Effect of share of In replaced by Ga on the mean nearest-neighbour distance of VInGeC (single layer)

Calculations with MACE-MPA-0 in MACE were run to find the share of In replaced by Ga that brings the mean nearest-neighbour distance of VInGeC (single layer) to 2.3123 Å, within 0.0030 Å. For this search, the permitted settings are 0, 33.3, 66.7 and 100 % and no others.

Starting at 100 %, the calculation yields 2.2492 Å. Because the opening run already used the outermost setting and came out too low, the search could move in one direction only. The next run used 33.3 %, with the result 2.2804 Å. Moving further in the same direction, to 0 %, yields 2.3118 Å. This lies within the tolerance, and the search ends here.